**Which of the crystals that contain platinum has the maximum zone-centre phonon frequency without LO shift we are after?**

Which of 12 crystals that contain platinum has a maximum zone-centre phonon frequency without LO shift of 263.7 cm⁻¹, to within 8.0 cm⁻¹? We calculate the maximum zone-centre phonon frequency without LO shift for one candidate at a time, using PBEsol in Quantum ESPRESSO. We can make use of the mean atomic mass, which is known for every candidate and given in this table.

```
candidate,structure,mean atomic mass (u)
K2PtBr6,P4/mnc,83.63
ScPtSb,half-Heusler,120.60
Al3Pt,Pm-3n,69.01
K2PtCl6,Fm-3m,54.00
Cu2Pt,Immm,107.39
TaPtRu2,Heusler,144.54
Rb2PtI6,Fm-3m,125.27
Au2Pt,Immm,196.34
TiPtSn,half-Heusler,120.55
TiPt,CsCl type,121.47
PdPtSi,half-Heusler,109.86
Co2NiPt,P4mm,92.91
```

We can use earlier results for crystals that contain platinum here: those with a higher mean atomic mass mostly have a lower maximum zone-centre phonon frequency without LO shift, so this guides the choice. The first candidate is Au2Pt. Its maximum zone-centre phonon frequency without LO shift comes out as 144.3 cm⁻¹. That is too low, so we pick a crystal with a lower mean atomic mass: Rb2PtI6, whose mean atomic mass is 125.27 u. It gives 184.2 cm⁻¹. That falls short of the target, so we choose a candidate with a lower mean atomic mass, namely Co2NiPt at 92.91 u. The calculation gives 267.9 cm⁻¹. This is close enough, so this crystal is our answer after three runs.